NiPd (R-3m): finding the biaxial strain in the (0001) plane that gives the wanted strain normal to the plane

Here we look for a biaxial strain in the (0001) plane that brings the strain normal to the plane of NiPd (R-3m) to 1.5 %. The tolerance is 0.1 %. The runs use PBEsol in GPAW 26.7.0. The calculations can be done at -2, -1, +1 and +2 %. No other settings are available.

First run: at −1 %, we get 0.8 %. With the value too low, we look to what we know: a crystal that is stretched in a plane usually gets thinner across it. This points to −2 %, which gives 1.5 %. Good, that is within the tolerance. No more runs are needed.